**Tuning the mean nearest-neighbour distance of Cr2WMoN4 (P3m1) by biaxial strain in the (0001) plane**

To find the biaxial strain in the (0001) plane that gives Cr2WMoN4 (P3m1) a mean nearest-neighbour distance of 2.0847 Å (within 0.0010 Å), we ran a series of PET-OMAD-S calculations in UPET. Only the settings 0, +0.8, +1.6 and +2.4 % can be used here, so any value in between has to be judged from these runs.

Starting at 0 %, we obtain 2.0651 Å.

The current value is too low, and stretching a crystal usually moves its atoms apart. This points to +0.8 % as the next setting. The run gives 2.0713 Å.

A straight line through the last two runs reaches the target at about +2.53 %. The nearest available setting is +2.4 %, which gives 2.0845 Å.

That meets the target within the tolerance, which ends the search after three runs.